To find the pressure at which AgI (wurtzite) has a volume per atom of 31.86 Å³ (within 0.20 Å³), I ran r2SCAN calculations in VASP. Calculations can only be done at 0, 1, 2 and 4 GPa.

The first run, at 2 GPa, gives 33.45 Å³. So far the value is too high. The next setting follows from the fact that pressure lowers the volume per atom, which points to 4 GPa. Its result is 31.95 Å³. The value is acceptably close to 31.86 Å³, so no further runs are needed.